Using PET-MAD-S 1.6 in UPET 0.3.1, we look for the biaxial strain in the (001) plane that brings the volume per atom of GaAgSeS (I2_12_12_1) to 22.89 Å³, allowing a tolerance of 0.03 Å³. No settings other than -3, -2, -1 and 0 % were considered in the runs.

We begin at 0 %, where the calculation yields 23.08 Å³. The current value is too high, and the physics offers a clear guide here: stretching a crystal usually gives it more volume. Following this, the search turns to -2 %, where the value is 22.81 Å³.

A straight line through the last two runs reaches the target at about -1.4 %. The nearest available setting is -1 %, which gives 22.95 Å³. Between the adjacent settings -2 % and -1 %, the results enclose the target of 22.89 Å³, but each lies outside the tolerance, so no setting qualifies. The closest result, 22.95 Å³, comes from -1 %. A linear estimate puts the crossing at about -1.4 %.